**A target maximum zone-centre phonon frequency without LO shift among crystals that contain sodium**

Using SevenNet-l3i5 in SevenNet 0.13.0, we calculate the maximum zone-centre phonon frequency without LO shift of 12 crystals that contain sodium one by one until a value of 762.1 cm⁻¹, within 20.0 cm⁻¹, turns up.

For each candidate, the bulk modulus from earlier calculations is listed here.

| candidate | bulk modulus (GPa) |
|---|---|
| NaLiY2S4 (Cm) | 46 |
| Na2ZnGeO4 (C2/m) | 109 |
| KNa2Te3 (P-62m) | 20 |
| Na7InO4 (Cmmm) | 27 |
| NaLaTi2O6 (P4/mmm) | 175 |
| Na3CaYSe4 (P-43m) | 32 |
| NaEuZn2 (P4/mmm) | 20 |
| NaLiY2Se4 (Cm) | 39 |
| Na4MnTe2Cl2 (I4/mmm) | 18 |
| NaEuTl2 (P4/mmm) | 23 |
| NaAgO (P4/mmm) | 53 |
| NaCuAs (P6_3/mmc) | 42 |

The choice is guided by earlier results for crystals that contain sodium, where a higher bulk modulus mostly went along with a higher maximum zone-centre phonon frequency without LO shift.

First up is NaCuAs, which gives 231.3 cm⁻¹. The result is below the target, which points to a crystal with a higher bulk modulus. For NaLaTi2O6, with a bulk modulus of 175 GPa, the value obtained is 752.5 cm⁻¹. That matches the target within the tolerance. This crystal is the one we were looking for.